Among 12 crystals that contain aluminium, we look for one with a formation energy of -0.18 eV/atom, to within 0.04 eV/atom. Candidates are calculated one after another with LDA in Quantum ESPRESSO 7.5.

Earlier calculations give the volume per atom of each candidate:

```
candidate              volume per atom (Å³)
AlCu2Mo3 (P4/mmm)                    13.505
Be2AlRh3 (P-3m1)                     11.155
NaAlGe (half-Heusler)                20.157
VAl3 (I4/mmm)                        14.000
Sc2AlGa3N6 (C2/m)                     9.602
Al3In3As5P (P3m1)                    24.353
Al2InAsN2 (I-4m2)                    15.212
TiAlNi2 (Heusler)                    11.979
AlGaO3 (R3c)                          8.886
HfAlB4 (Pmmm)                         8.922
AlP (WC type)                        16.148
Al2InAsP4 (P3m1)                     21.511
```

Guide for the search: in earlier results for crystals that contain aluminium, a larger volume per atom mostly came with a higher formation energy.

The first candidate is NaAlGe, with a formation energy of -0.08 eV/atom. This is too high, so the next candidate has a smaller volume per atom: AlP, at 16.148 Å³. It gives -0.18 eV/atom. The match is within the tolerance, so the search over crystals is complete.